This section asks one question. What share of Y replaced by La gives YAs (rock salt) an entropy at 298 K of 36.54 J/(K·mol of atoms), within 0.50 J/(K·mol of atoms)? Runs with PBEsol in VASP settle it. The calculations can be done at 0, 25, 75 and 100 % only.

First, a run at 100 %. It gives 38.81 J/(K·mol of atoms). The search started from an extreme setting. That run gave a value that was too high. All remaining settings therefore lie on one side. The next choice was 25 %, which gave 35.19 J/(K·mol of atoms). A straight line through the last two runs reaches the target at about 53 %. The nearest available setting is 75 %. It gives 37.87 J/(K·mol of atoms). Two neighbouring settings, 25 % and 75 %, bracket the target of 36.54 J/(K·mol of atoms). Their results both fall outside the tolerance. No other settings lie between them. The best is 75 %, with 37.87 J/(K·mol of atoms). Interpolating in a straight line gives about 50 %.